Goal: find which of 8 crystals of space group R-3c has a band gap of 1.0 eV, within 0.1 eV. We calculate the band gap one candidate at a time with r2SCAN+D4 in the unnamed plane-wave code. Earlier calculations supply the volume per atom of the candidates. They appear in the following table.

| candidate | volume per atom (Å³) |
|---|---|
| Mg3N2 | 11.858 |
| Ca3N2 | 17.953 |
| LaGaO3 | 11.701 |
| LaInO3 | 13.978 |
| In2S3 | 22.080 |
| LaAlO3 | 10.826 |
| In2O3 | 12.664 |
| Ga2O3 | 9.563 |

The choice follows a trend from earlier results: in crystals of space group R-3c, the volume per atom and band gap mostly move in opposite directions, so a larger volume per atom points to a smaller band gap.

1. Starting candidate LaAlO3. Result: 4.4 eV.
2. Too high. We pick Ca3N2 with a larger volume per atom of 17.953 Å³ and obtain 1.2 eV.
3. The result lies above the target. Next is In2S3, whose volume per atom is larger (22.080 Å³), and it yields 1.1 eV.

That settles it. This crystal is the one sought, found after three runs.